The share of Te replaced by Sb at which MgCd4Te4Se (Cm) reaches the wanted lattice parameter b

The question was which share of Te replaced by Sb brings the lattice parameter b of MgCd4Te4Se (Cm) to 4.49 Å, give or take 0.01 Å. I answered it with PBEsol runs in GPAW. The calculations can only be done at 0, 8.33, 12.5 and 25 %, so those are the values to pick from.

I started at 25 %. That gave 4.40 Å.

The value from the first run was too low, and that run already used an extreme setting. So the search can only go one way. 8.33 % comes next and gives 4.49 Å. This lies within the tolerance of the target. The search took two runs.